The minimum direct gap is to be calculated, candidate by candidate, for 11 crystals of space group I-42d until one matches 0.8 eV within 0.1 eV. All runs use WC in FLEUR. All structures had been relaxed with r2SCAN prior to these calculations.

Known values of mean atomic mass for the candidates are as follows.

```
candidate  mean atomic mass (u)
CdGeP2                       62
CuBSe2                       58
ScCuS2                       43
GaAgSe2                      84
CdSiAs2                      73
MgHgTe2                     120
GaAlP2                       40
Mg2TeSe                      64
MgGeP2                       40
GeSe2                        77
AlAuTe2                     120
```

Prior data on crystals of space group I-42d link a higher mean atomic mass with a smaller minimum direct gap in most cases. This relation directs the search.

1. First, Mg2TeSe is calculated, yielding 2.2 eV.
2. The result exceeds the target. We turn to MgHgTe2, whose mean atomic mass is higher at 120 u, and obtain 0.7 eV.

The search concludes with this crystal, which matches the target.